A search among crystals that contain zirconium for a given minimum direct gap

Which of 12 crystals that contain zirconium has a minimum direct gap of 3.5 eV, within 0.1 eV? To find out, we calculate the minimum direct gap for one candidate after another with AM05 in VASP. Before these calculations, all structures were relaxed with r2SCAN. The following table lists the mean atomic mass of all candidates, which is already available.

| candidate | mean atomic mass (u) |
|---|---|
| BaCaZr2O6 (P4/mmm) | 46 |
| ZrHfPb2O6 (P4/mmm) | 78 |
| Zr2HfTiO8 (P2/m) | 45 |
| ZrO2 (fluorite) | 41 |
| ZrO2 (P4_2/nmc) | 41 |
| Zr2TiPb3O9 (Amm2) | 66 |
| ZrHf2SnS8 (I-42m) | 69 |
| SrZrAl2O6 (I-42m) | 33 |
| KLaZr2O6 (P4/mmm) | 46 |
| ZrTiPb2O6 (Pmm2) | 65 |
| ZrO2 (Pca2_1) | 41 |
| ZrSi2GeO8 (C2/m) | 29 |

To pick candidates, we rely on what earlier results for crystals that contain zirconium show: those with a higher mean atomic mass mostly have a smaller minimum direct gap.

The search begins with ZrO2 (Pca2_1), at 4.0 eV. Because the result is too high, we choose BaCaZr2O6 next, whose mean atomic mass of 46 u is higher. Its value is 3.5 eV. With this result the search is complete, as this crystal is the one we set out to find.